Let's find which biaxial strain in the (0001) plane brings the elastic constant C33 of AlGaO3 (R3m) to 67.4 GPa, within 0.7 GPa. The calculations use PBE+D3(BJ) in Quantum ESPRESSO. Runs exist for -1, -0.5, 0, +0.5 and +1 %. Those are the only settings we can pick from.

Starting at 0 %, the result is 71.1 GPa. That's over the target, and a single run doesn't show the direction. So we try -1 %, and that gives 75.7 GPa.

A linear estimate from the last two points puts the target near +0.80 %. So we go to +1 %, the closest available setting, and get 61.4 GPa. The runs at 0 % and +1 % lie on either side of the target. A setting in between, +0.5 %, gives 67.4 GPa. Since this is within the tolerance of the target value, there is no need for another run.